In this exercise, we search 11 crystals of four elements for one with a longitudinal speed of sound of 4.889 km/s, to within 0.100 km/s. Each candidate is calculated separately with PET-OMAD-S in UPET 0.3.1.

The following table shows the mean nearest-neighbour distance for all candidates, known from earlier calculations.

```
candidate,structure,mean nearest-neighbour distance (Å)
SrCa2SbN,P4/mmm,2.64
ZrHf3CN3,Amm2,2.25
Zn6Te4SeS,C222,2.50
ZrTiVN3,I4mm,2.05
ZrHf2NbN4,Cmmm,2.24
Al2GaAg3S6,P31m,2.40
CsRbAg4I6,Amm2,2.97
GaAuSiSe4,I-4,2.36
Cs2AgBiBr6,Fm-3m,3.00
TaSi3Ge2C2,Cm,2.04
Cu2ZnSnS4,I-42m,2.30
```

Among crystals of four elements, earlier results show the longitudinal speed of sound mostly falling as the mean nearest-neighbour distance rises: a larger mean nearest-neighbour distance usually means a lower longitudinal speed of sound. This guides the search. Starting with Zn6Te4SeS, we get a longitudinal speed of sound of 4.000 km/s. Too low. Next is GaAuSiSe4, whose mean nearest-neighbour distance is smaller, at 2.36 Å. Its result is 3.306 km/s. This goes against the rule of thumb: GaAuSiSe4 takes us further from the target. Clearly the mean nearest-neighbour distance is not the only factor, and the search goes on. Since we are below the target, we move to a smaller mean nearest-neighbour distance and try ZrTiVN3, with a mean nearest-neighbour distance of 2.05 Å. This gives 8.233 km/s. Drawing a straight line through the last two points, we expect the target at a mean nearest-neighbour distance of about 2.26 Å. We pick ZrHf3CN3, whose mean nearest-neighbour distance of 2.25 Å is nearest, and get 6.176 km/s. Since we are above the target, we move to a larger mean nearest-neighbour distance and try Cu2ZnSnS4, with a mean nearest-neighbour distance of 2.30 Å. This gives 4.910 km/s. We have found it: Cu2ZnSnS4, with 4.910 km/s, after five runs.